**A target work function and where to find it among films that contain arsenic**

The task is to find, among 12 films that contain arsenic, one with a work function of 4.65 eV (within 0.06 eV). Candidates are calculated one by one using LDA in GPAW 26.7.0.

Earlier calculations give the mean nearest-neighbour distance for each candidate:

| candidate | crystal structure | film | mean nearest-neighbour distance (Å) |
|---|---|---|---|
| BeGeAs2(11-20) | R3m | 5.7 Å | 2.255 |
| NbAs2(100) | C2/m | 4.0 Å | 2.523 |
| K2NiAs2(100) | Cmcm | 9.6 Å | 2.646 |
| BeSnAs2(11-20) | R3m | 5.9 Å | 2.315 |
| ZrHfAs4(100) | Pmn2_1 | 5.5 Å | 2.660 |
| NbMoAs2(100) | Imm2 | 10.0 Å | 2.511 |
| MoSiAs(001) | – | 8 Å, As at the surface | 2.595 |
| GaBSbAs(11-20) | R3m | 5.7 Å | 2.178 |
| NaTiAsCl(11-20) | R3m | 5.2 Å | 2.468 |
| B2SbAs(11-20) | R3m | 5.3 Å | 2.067 |
| Ga2InAs3(010) | Imm2 | 6.1 Å | 2.464 |
| Nb2AsP(100) | Imm2 | 10.0 Å | 2.469 |

We can use a trend seen before in films that contain arsenic: a larger mean nearest-neighbour distance mostly comes with a smaller work function. It points to the next candidate. Candidate one is BeSnAs2(11-20), which gives 5.42 eV. The result is too high. We move to NbMoAs2(100), whose mean nearest-neighbour distance is larger at 2.511 Å, and get 4.61 eV. The search ends with NbMoAs2(100), at 4.61 eV, after two runs.